### Searching scandium vacancies for a given defect formation energy

Goal: a defect formation energy of 15.13 eV, with a tolerance of 0.30 eV. Candidates: 12 scandium vacancies. Method: r2SCAN in the unnamed plane-wave code, one crystal per run. Known from earlier calculations, the outward shift of the neighbours values of the candidates are as follows.

```
candidate	crystal structure	defect	mean outward shift of neighbours (Å)
ThSc3As4	Pm-3m	Sc vacancy, cell of 31 atoms	0.1
Sc3TiN4	Pm-3m	Sc vacancy, cell of 31 atoms	0.1
Sc8Al2GaInN12	P-1	Sc vacancy (site 1 of 4), cell of 23 atoms	0.1
ScZrAgSe4	Imma	Sc vacancy, cell of 27 atoms	0.0
Sc5Ta5Ge6	Pm	Sc vacancy (site 4 of 4), cell of 31 atoms	0.0
Sc7P3	P6_3mc	Sc vacancy (site 1 of 3), cell of 39 atoms	0.0
ScAgSn	P-62m	Sc vacancy, cell of 26 atoms	0.0
ScAlCu2O4	P-3m1	Sc vacancy, cell of 31 atoms	0.1
ScHfTaO6	P4_2nm	Sc vacancy, cell of 35 atoms	0.2
ScC	rock salt	Sc vacancy, cell of 53 atoms	0.1
LaScPd6	P4/mmm	Sc vacancy, cell of 31 atoms	0.0
Y2Sc3N5	R-3m	Sc vacancy (site 2 of 2), cell of 39 atoms	0.2
```

For scandium vacancies, a larger outward shift of the neighbours has mostly come with a higher defect formation energy in earlier results, and the choice uses this.

1. The Sc vacancy in ScZrAgSe4 comes first, with a defect formation energy of 7.24 eV.
2. The last result is below the target, so the search moves to a larger outward shift of the neighbours. The Sc vacancy in ScHfTaO6, with 0.2 Å, gives 15.13 eV.

The search ends here, after two runs. This crystal is the one sought.